Locating a target ionisation energy within films that contain silicon

Using the unnamed code and r2SCAN+rVV10, the ionisation energy is calculated for candidates from a set of 11 films that contain silicon, one at a time, until a value within 0.200 eV of 4.791 eV is found. The candidates and their mean nearest-neighbour distance, as obtained in earlier calculations:

| candidate | crystal structure | film | mean nearest-neighbour distance (Å) |
|---|---|---|---|
| WSiC2(11-20) | P3m1 | 7.7 Å | 1.883 |
| SiC2(11-20) | P3m1 | 5.9 Å | 1.614 |
| SiGe2Pb3C6(10-10) | P31m | 5.2 Å | 1.870 |
| TiSi(100) | Pnma | 6.5 Å | 2.433 |
| CeCo2Si2(100) | I4/mmm | 3.9 Å | 2.179 |
| Si2N2O(110) | Cmc2_1 | 9.4 Å | 1.645 |
| SiGeN2O(010) | Cm | 4.5 Å | 1.674 |
| SiGeO4(110) | I4_1md | 4.3 Å | 1.731 |
| ZrSiO4(101) | I4_1/a | 12.9 Å | 1.716 |
| Cs2SiF6(110) | Fm-3m | 9.4 Å | 1.998 |
| Sr3SiO(100) | Pnma | 7.1 Å | 2.593 |

For films that contain silicon, earlier results indicate that mean nearest-neighbour distance and ionisation energy mostly move in opposite directions: a larger mean nearest-neighbour distance goes with a lower ionisation energy. This relation is used to select candidates.

For ZrSiO4(101), the first crystal calculated, the ionisation energy comes out as 6.095 eV. To lower the result, WSiC2(11-20) is chosen, whose mean nearest-neighbour distance is larger (1.883 Å). Its value is 4.870 eV. The value lies within the tolerance around the target of 4.791 eV, so this crystal is the one sought.